Search over biaxial strain in the (0001) plane for a prescribed in-plane stress of Ti3Co3Si2Ge (P-6)

The aim here is to find the biaxial strain in the (0001) plane for which Ti3Co3Si2Ge (P-6) has an in-plane stress of −2.8 GPa, to within 0.5 GPa. Calculations were carried out with Quantum ESPRESSO 7.5 at the PBE level. Runs are available at -2, -1, +1 and +2 % and at no other settings.

The first run, at −2 %, gives −6.1 GPa. The current value is too low. As more stretching needs more tensile stress, the appropriate next setting is −1 %, and this yields −2.8 GPa. This meets the target within the tolerance, and the search is therefore complete.